**Which value of the pressure brings Cu2SeS (P3m1) to the wanted lattice parameter c**

The question was what pressure brings the lattice parameter c of Cu2SeS (P3m1) to 16.7107 Å, give or take 0.0500 Å. I searched for the answer with PET-OMat-S in UPET 0.3.1. Runs are possible only at 0, 5, 10, 15 and 20 GPa.

I started at 0 GPa and got 17.0688 Å. The last result was too high, and since pressure usually shortens the lattice parameters, 10 GPa was the sensible next setting. That run gave 16.4562 Å. A linear estimate from the two latest runs gives about 5.8 GPa. The nearest available setting is 5 GPa, and there the result was 16.7082 Å. Close enough to the target, so I stopped here.